The goal is a volume per atom of 24.10 Å³ for Se (P3_221), within 0.03 Å³, by adjusting the biaxial strain in the (10-10) plane. The runs below were done with vdW-DF-cx in VASP. Of all the settings one might want, only -1.6, -0.8, 0, +0.8 and +1.6 % can actually be computed.

I started at 0 %, which gives 24.24 Å³. The value so far is too high. Since stretching a crystal usually gives it more volume, the next setting to try is −0.8 %, which gives 24.11 Å³. This result is close enough to 24.10 Å³, and the search ends after two runs.